This section locates, by PBEsol calculations in VASP 6.6.1, the biaxial strain in the (0001) plane for which the strain normal to the plane of Ta2NbW2C5 (R-3m) equals −1.098 % within 0.200 %. Calculations are available only at -3, -1.5, +1.5 and +3 %.

At +3 %, the first calculation yields −2.377 %. It is known that a crystal that is stretched in a plane usually gets thinner across it. As the result was too low, the search moved to −1.5 % and obtained 1.196 %. The linear estimate from the last two runs places the target near +1.4 %. We run at +1.5 %, the closest available setting, and obtain −1.177 %. This result lies within the tolerance, which ends the search after three runs.